The aim is to find which of 14 films that contain oxygen has an ionisation energy of 6.368 eV within 0.100 eV. Calculations with PBE in SIESTA treat the candidates one after the other.

The following table collects the mean nearest-neighbour distance of each candidate as obtained in earlier calculations.

```
candidate,crystal structure,film,mean nearest-neighbour distance (Å)
Cs2O(11-20),–,"8 Å, Cs at the surface",2.645
ZrHfO4(010),Pmmn,5.4 Å,2.067
ZrTiO4(001),P2/c,10.2 Å,1.937
HfTiO4(100),Pmn2_1,5.8 Å,1.849
Tl2CO(11-20),P3m1,3.8 Å,2.233
Zr3Sn2O10(100),–,"9 Å, Sn at the surface",2.106
HfO2(001),rutile,8.1 Å,2.007
Nb2O5(110),C2/m,3.7 Å,1.856
TaAlO4(001),C2/m,6.2 Å,1.882
YOF(0001),R-3m,18.8 Å,2.330
LiAlO2(001),P4_12_12,6.3 Å,1.763
YScO3(11-20),P3m1,7.1 Å,2.074
MgO(001),rock salt,8.5 Å,2.127
Sr2SO(11-20),R-3m,5.9 Å,2.598
```

The choice of candidates follows a trend seen in earlier results for films that contain oxygen. In these, a larger mean nearest-neighbour distance usually comes with a lower ionisation energy.

ZrHfO4(010) comes first, with a calculated ionisation energy of 4.758 eV. This is too low, so we turn to a crystal with a smaller mean nearest-neighbour distance: LiAlO2(001), with a mean nearest-neighbour distance of 1.763 Å, gives 6.348 eV. LiAlO2(001) meets the target with 6.348 eV, after two runs.